**Which of the crystals of space group P4/mmm has the wanted density**

We are looking for a crystal among 14 crystals of space group P4/mmm whose density is 5.974 g/cm³, give or take 0.300 g/cm³. Each candidate is calculated separately with r2SCAN in the unnamed code.

Each candidate comes with a known mean atomic mass, listed below.

```
candidate,mean atomic mass (u)
Ca2ZrHfO6,45
LiCdPd6,95
NiAgRu2,92
Y3Zn2Cu,77
Ca2Ni2O5,31
NbMo2,95
Hf3SnO8,65
InCu2Ag,87
Sr3Zr2RuO9,46
KNb2AlO6,35
BaSnSO2,64
InAg2Au,132
KBiS2,78
Ti6AgAu,74
```

Within crystals of space group P4/mmm, earlier results link the two properties. Crystals with a higher mean atomic mass mostly have a higher density, and we pick the next candidate with this in mind. We start with Ca2ZrHfO6, which gives 5.383 g/cm³. We are below the target. The next crystal, Sr3Zr2RuO9, has a higher mean atomic mass (46 u) and gives 5.618 g/cm³. That is too low, so we move to a crystal with a higher mean atomic mass: BaSnSO2, at 64 u. It gives 5.953 g/cm³. This crystal meets the target of 5.974 g/cm³ within the tolerance, so we stop after three runs.